# How the biaxial strain in the (0001) plane sets the volume per atom of Si2Ge (P-3m1)

The aim here is to find the biaxial strain in the (0001) plane at which Si2Ge (P-3m1) has a volume per atom of 20.66 Å³, to within 0.07 Å³, using Tersoff in LAMMPS. We can run calculations at -3.6, -2.4, -1.2 and 0 %, and at no other settings.

A first calculation at −2.4 % yields 20.12 Å³.

So far the value is too low. Since stretching a crystal usually gives it more volume, the next run moves to the side that this points to, with 0 %, and gives 20.85 Å³.

With the target bracketed by −2.4 % and 0 %, a run at −1.2 % is the natural next step, and it gives 20.48 Å³.

The search ends without a setting that meets the tolerance. The target of 20.66 Å³ lies between the results for −1.2 % and 0 %, two neighbouring settings, but neither is close enough. The nearer of the two is −1.2 %, with 20.48 Å³, and a straight line between the two results reaches the target at about −0.6 %.